Among 10 crystals of four elements, we looked for one with a formation energy of −2.80 eV/atom, within 0.10 eV/atom. The formation energy was calculated with HSE06 in VASP, candidate by candidate. The mean nearest-neighbour distance of every candidate was already known from earlier calculations. Here they are.

| candidate | structure | mean nearest-neighbour distance (Å) |
|---|---|---|
| ScAg2BiS4 | P2/m | 2.6815 |
| ZnAl4As4S | R3m | 2.4051 |
| Al2TeSeS | Cc | 2.3701 |
| Ba2HfTiO6 | P4/mmm | 2.1674 |
| MgIn2SnAs4 | P1 | 2.6078 |
| AlGaAg2Te4 | Pc | 2.6752 |
| Cd2CuAg3I8 | C2 | 2.7684 |
| Mg3ZnSe2S2 | Pm | 2.4309 |
| Y2AlCu3O6 | C2/m | 1.9160 |
| Ba2TaAsO6 | Fm-3m | 2.1918 |

We relied on a trend seen in crystals of four elements. Where the mean nearest-neighbour distance was larger, the formation energy was mostly higher too. The next candidate was picked on that basis.

1. First came AlGaAg2Te4. Its formation energy was −0.45 eV/atom.
2. Too high. The next candidate needed a smaller mean nearest-neighbour distance. Ba2HfTiO6 had 2.1674 Å and gave −3.40 eV/atom.
3. A linear estimate placed the target at a mean nearest-neighbour distance of about 2.2707 Å. Among the remaining crystals, Ba2TaAsO6 was closest at 2.1918 Å. It came out at −2.54 eV/atom.

The search ended without a match. The results so far and the search rule put the wanted mean nearest-neighbour distance between 2.1674 Å and 2.1918 Å. No untried candidate lay in that range. The closest result was that of Ba2TaAsO6, at −2.54 eV/atom.